Our goal here: a product of resistivity and mean free path of 6.945 ×10⁻¹⁶ Ω m² for TaC (rock salt), within 0.003 ×10⁻¹⁶ Ω m², by choosing the right biaxial strain in the (001) plane. All runs are done with PBEsol in the unnamed plane-wave code. You can pick from -0.5, 0, +0.5 and +1 %, and no other settings are possible for the runs.

The first setting is +1 %, which gives 6.995 ×10⁻¹⁶ Ω m².

The first run, at the outermost setting, gave a value that is too high. With that, the search can only move in one direction. Next comes 0 %, with a result of 6.938 ×10⁻¹⁶ Ω m².

The target lies between the results at 0 % and +1 %, so we try +0.5 %, which lies in between. It gives 6.954 ×10⁻¹⁶ Ω m².

No available setting hits the target. The settings 0 % and +0.5 % are neighbours, and 6.945 ×10⁻¹⁶ Ω m² falls between their results without either coming close enough. The best we have is 0 %, which gives 6.938 ×10⁻¹⁶ Ω m². Interpolating linearly between them, the target would be reached at about +0.22 %.